Search over pressure for a chosen mean nearest-neighbour distance of Pt (fcc)

The target was a mean nearest-neighbour distance of 2.7848 Å for Pt (fcc), within 0.0010 Å, reached by varying the pressure. The calculations used PBE in Quantum ESPRESSO. Runs were possible only at 0, 1.5, 3, 4.5 and 6 GPa.

A first calculation at 3 GPa returned 2.7946 Å. The last value came out too high. As pressure usually brings the atoms closer together, the appropriate side was clear, and 4.5 GPa produced 2.7895 Å. A linear estimate from the last two runs put the target near 5.9 GPa. The run at 6 GPa, the closest setting available, gave 2.7845 Å. The tolerance was met at this point, and the search for 2.7848 Å was complete.